To find which of 11 crystals with the wurtzite structure has a band gap of 4.04 eV within 0.10 eV, I calculated the candidates one by one with PBE in the unnamed code. For reference, the candidates and their shortest interatomic distance, known from earlier calculations, are:

| candidate | shortest distance (Å) |
|---|---|
| InN | 2.183 |
| AlN | 1.902 |
| MgTe | 2.818 |
| GaN | 1.967 |
| InSb | 2.870 |
| AgI | 2.870 |
| BiSb | 2.990 |
| GeSe | 2.604 |
| CdSe | 2.682 |
| MgSe | 2.595 |
| AlAs | 2.478 |

I picked the next candidate using a trend seen in earlier results for crystals with the wurtzite structure, where those with a larger shortest interatomic distance mostly have a smaller band gap. The band gap of GeSe, the first candidate, is 0.93 eV. The value is below the target. Moving to a smaller shortest interatomic distance, I calculated AlN, whose shortest interatomic distance is 1.902 Å, and found 4.04 eV. The search therefore ends here, with this crystal as the one sought.